### Selection of a crystal by band gap from crystals that contain bismuth

Which of 15 crystals that contain bismuth has a band gap of 2.053 eV, within 0.100 eV? We calculated the band gap with PBEsol in VASP, one candidate at a time. Values of the volume per atom from earlier calculations are collected for all candidates in the following table.

```
candidate           volume per atom (Å³)
BaNi2Bi2O8 (R-3)                   16.01
Ba2Ca2BiSbS (I4mm)                 34.66
LuBi2BrO4 (P4/mmm)                 16.72
SrBiIO2 (Cmcm)                     22.54
KZr2BiO6 (P4/mmm)                  13.92
Tl2BiSbSe4 (C2/m)                  28.13
TaPb2BiO6 (Pmm2)                   16.68
Li4GaIn2Bi (R-3m)                  18.90
Ba2Bi3 (Immm)                      37.83
In4BiSb3 (I4mm)                    28.01
Sc2FeBiO6 (Cm)                     17.02
BaSrNbBiO6 (I-4)                   15.01
InAu3Bi2 (I4/mmm)                  24.13
LaIn4Bi3O12 (Pm)                   13.74
Cd2Ge2Bi2AsP (C2)                  28.29
```

For crystals that contain bismuth, earlier results indicate that the band gap is mostly smaller where the volume per atom is larger. The search made use of this relation. The calculation for BaNi2Bi2O8, taken first, gives 0.000 eV. With the value below the target, the search moved to LaIn4Bi3O12, a crystal with a smaller volume per atom (13.74 Å³), which gives 2.744 eV. Fitting a straight line to the last two points, the target corresponds to a volume per atom near 14.31 Å³. KZr2BiO6, at 13.92 Å³, is the nearest candidate left and yields 2.038 eV. This agrees with the target of 2.053 eV within the tolerance, so this crystal is the one sought, identified after three runs.